### Locating the share of Ti replaced by Hf at which Ti2N (rutile) attains a given lattice parameter c

A series of PBEsol calculations in the unnamed plane-wave code was undertaken to establish the share of Ti replaced by Hf at which the lattice parameter c of Ti2N (rutile) lies within 0.003 Å of 3.028 Å. It should be noted that results can be obtained only at 0, 6.25, 12.5 and 25 %.

The initial run was made at 0 % and produced 3.003 Å. The starting setting was the most extreme one available. Its value fell short of the target. Settings on the far side do not exist, so the search moved the other way. With 6.25 %, the value is 3.019 Å. A straight line through the last two runs reaches the target at about 9.8 %. The nearest available setting is 12.5 %, which gave 3.034 Å. No setting was found. The settings 6.25 % and 12.5 % are neighbours, and their results enclose the target of 3.028 Å, but each lies outside the tolerance. The result of 12.5 %, 3.034 Å, is the closer one. By linear interpolation, the target corresponds to approximately 10.0 %.

The following table records each of these runs in the sequence in which it was performed.

```
share replaced (%),c (Å)
0,3.003
6.25,3.019
12.5,3.034
```